Problem: determine the pressure that gives W3MoSi8 (C2/m) a density of 9.24 g/cm³ ± 0.02 g/cm³. Method: PBEsol, as run in VASP. The setting can take only the values 0, 2.5, 5 and 10 GPa, and each run uses one of these.

The first run, at 0 GPa, gives 9.04 g/cm³.

The current value is too low, and pressure raises the density. Accordingly, 5 GPa is chosen next. It gives 9.23 g/cm³. This is within the tolerance, so the search ends.